Locating the wanted band gap among crystals that contain zirconium

Task: find which of 10 crystals that contain zirconium has a band gap of 3.40 eV, within 0.10 eV. The band gap is calculated for one candidate at a time with PBE in the unnamed code.

From earlier calculations, the candidates have the following values of mean nearest-neighbour distance:

\begin{tabular}{lrr}
\hline
candidate & structure & mean nearest-neighbour distance (Å) \\
\hline
Zr4HfTiN6 & Cm & 2.2451 \\
Zr5Nb2N7 & C2/m & 2.2391 \\
Zr2HfTiN4 & Cm & 2.2249 \\
Zr2HfTiO8 & P1 & 1.9958 \\
ZrSiN2O & P2\_1 & 1.7559 \\
ZrHfSiGeO8 & Cm & 1.8794 \\
Zr2PtSnS8 & C2/c & 2.4814 \\
ZrHf3O8 & I-42m & 2.0706 \\
SrCaZr2O6 & Pmm2 & 2.1355 \\
ZrTi6MoS16 & Immm & 2.3810 \\
\hline
\end{tabular}

For crystals that contain zirconium, the band gap is mostly smaller where the mean nearest-neighbour distance is larger, according to earlier results. The next candidate is chosen on this basis. Run 1: ZrHf3O8, giving 4.46 eV. Too high. A candidate with a larger mean nearest-neighbour distance is next, Zr2HfTiN4 (2.2249 Å), which gives 0.00 eV. A straight line through the last two results puts the target at a mean nearest-neighbour distance of about 2.1073 Å. Of the remaining candidates, SrCaZr2O6 comes nearest (2.1355 Å) and gives 3.39 eV. The search stops here, since this crystal matches 3.40 eV.